Consider Co5Pd3 (Pm). Calculations with MEAM in LAMMPS are used to find the biaxial strain in the (100) plane at which its mean nearest-neighbour distance equals 2.531 Å, to within 0.002 Å. The setting cannot be varied freely here, because results can be obtained at -1, -0.5, 0, +0.5 and +1 % and at no other values.

Starting at +1 %, we find 2.543 Å. At this stage the value is too high. It is known that stretching a crystal usually moves its atoms apart, and so the setting 0 % should bring the value closer to the target. The run gives 2.531 Å. The result lies within the tolerance, and the search for 2.531 Å is complete after two runs.